### The maximum zone-centre phonon frequency without LO shift of CuCl (zinc blende) as we varied the biaxial strain in the (110) plane

We used VASP with PBE to work out which biaxial strain in the (110) plane gave CuCl (zinc blende) a maximum zone-centre phonon frequency without LO shift of 132.77 cm⁻¹, allowing 0.30 cm⁻¹ either way. Only the settings -1.5, -0.75, 0, +0.75 and +1.5 % are admissible for the calculations.

Our first try was at 0 %, which came out at 133.27 cm⁻¹. Since the result was too high and one run said nothing about the direction, the next run went at -1.5 %. It came out at 149.39 cm⁻¹. That was the wrong way. The next run was at +0.75 %, on the opposite side, and came out at 132.59 cm⁻¹. This was close enough to 132.77 cm⁻¹, so no further runs were needed.

For reference, this is every run we made, listed in the order we made them.

```json
[
  {"strain (%)": 0, "max. phonon at Γ, no LO shift (cm⁻¹)": 133.27},
  {"strain (%)": -1.5, "max. phonon at Γ, no LO shift (cm⁻¹)": 149.39},
  {"strain (%)": 0.75, "max. phonon at Γ, no LO shift (cm⁻¹)": 132.59}
]
```